## Finding the strain along [110] under uniaxial stress at which BaNi2AsP (P4mm) reaches a target volume per atom

We determine at what strain along [110] under uniaxial stress the volume per atom of BaNi2AsP (P4mm) comes to 19.32 Å³ within a tolerance of 0.01 Å³. The calculations are carried out with MACE-MPA-0 in MACE. The setup permits computations at -1.6, -0.8, 0, +0.8 and +1.6 %, and no further settings are included in the series.

We begin at -0.8 %, where the calculation yields 19.28 Å³.

As the current result is too low and stretching a crystal usually gives it more volume, the search continues on the side this indicates, with +0.8 %. That run gives 19.40 Å³.

Fitting a straight line to the last two results suggests a setting of about -0.27 %. The run at 0 %, which is closest to this estimate, gives 19.34 Å³.

Since -0.8 % and 0 % are adjacent settings whose results bracket the target of 19.32 Å³, and neither result falls within the tolerance, the search closes without success. The best available choice is 0 %, at 19.34 Å³, and the straight line joining the two results meets the target at about -0.27 %.

All calculations made in the course of this search appear in the table below, in the order in which they were run.

| strain (%) | volume per atom (Å³) |
|---|---|
| -0.8 | 19.28 |
| 0.8 | 19.40 |
| 0 | 19.34 |